We look for a crystal with a band gap of 2.3 eV, give or take 0.3 eV, among 8 crystals of space group C2/c. The calculations use rVV10 in the unnamed code and are done for one candidate at a time. We already know the mean atomic mass of all candidates:

| candidate | mean atomic mass (u) |
|---|---|
| CF4 | 17.6 |
| CCl4 | 30.8 |
| CBr4 | 66.3 |
| HSeC2 | 26.0 |
| H4C4NO | 8.2 |
| CI4 | 103.9 |
| PdSe2O5 | 43.0 |
| N | 14.0 |

For crystals of space group C2/c, earlier results suggest that the band gap tends to be smaller when the mean atomic mass is higher. We let this guide the search.

Starting with CI4, we find a band gap of 0.7 eV. The value falls short, which points to a crystal with a lower mean atomic mass. For CBr4 (mean atomic mass 66.3 u) the calculation yields 2.3 eV. We have found the crystal we were looking for, which ends the search.